Calculations with HSE06@PBE in GPAW were used to determine at which biaxial strain in the (111) plane the minimum direct gap of ZnO (zinc blende) comes to 2.33 eV, within 0.02 eV. The calculations start from structures that had already been relaxed with PBEsol. Runs are available at 0, +1.5, +3 and +4.5 % and at no other settings, which means the setting in question can only be one of these.

At +4.5 %, the first value obtained is 2.17 eV. The first run sat at one end of the available settings, and its value came out too low. That left settings on one side only, so the search moved to +1.5 %, which gave 2.36 eV.

Since the results at +1.5 % and +4.5 % bracket the target, +3 %, which lies between them, is tried next. It gives 2.27 eV. Although 2.33 eV falls between the results of the adjacent settings +1.5 % and +3 %, neither lies within the tolerance, so the search ends without a match. The best available setting is +1.5 %, giving 2.36 eV, and interpolating linearly between the two results gives about +2.0 %.

Taken together, the runs described above are summarized below in the order of their execution.

\begin{tabular}{lr}
\hline
strain (\%) & minimum direct gap (eV) \\
\hline
4.5 & 2.17 \\
1.5 & 2.36 \\
3 & 2.27 \\
\hline
\end{tabular}